At which pressure does the change in volume per atom of CaRh2 (cubic Laves) reach -3.64 %, within 0.20 %? We answer this with PBE calculations in the unnamed code. Runs can be performed at 2.5, 5, 7.5 and 10 GPa, but not at any intermediate setting.

Starting at 2.5 GPa, we obtain -1.91 %. Starting from an extreme setting, the first result came out too high. This leaves the settings on one side only, and the next run, with 7.5 GPa, yields -5.19 %.

Fitting a straight line to the last two runs gives about 5.1 GPa. Running at 5 GPa, the nearest setting, yields -3.62 %. This matches the target of -3.64 % within the tolerance, so the search ends.

Here is the full list of runs, in the same order as they were made.

```
pressure (GPa)  change in volume (%)
2.5                            -1.91
7.5                            -5.19
5                              -3.62
```